The search covers 11 crystals of three elements, with the goal of a transverse speed of sound of 3.1 km/s within 0.1 km/s. One candidate at a time is calculated with MACE-MPA-0, run in MACE.

The following table lists the candidates together with their known mean atomic mass.

```
candidate                  mean atomic mass (u)
FePd3Pt4 (P-4m2)                          144.4
MnSnBi (Fmmm)                             127.5
Zr3Ti2N5 (C2/m)                            43.9
TmInAg2 (Heusler)                         124.9
Ti4NbN5 (I4/mmm)                           35.4
CoNi2Pd (R3m)                              70.7
Re3MoO12 (Im-3m)                           52.9
TiSiO4 (P-42_1m)                           23.3
SiGe5N8 (I-4)                              35.9
Al3CoIr2 (P-3m1)                           87.4
ZrGeO3 (cubic perovskite)                  42.4
```

Among crystals of three elements, a higher mean atomic mass has mostly gone together with a lower transverse speed of sound in earlier results, and the search uses this as a guide.

We begin with MnSnBi, for which the calculation gives 1.8 km/s.

The result lies below the target, so the next choice is Al3CoIr2, with a lower mean atomic mass of 87.4 u. This gives 3.1 km/s.

The result falls within the tolerance, so this crystal is the one sought, found after two runs.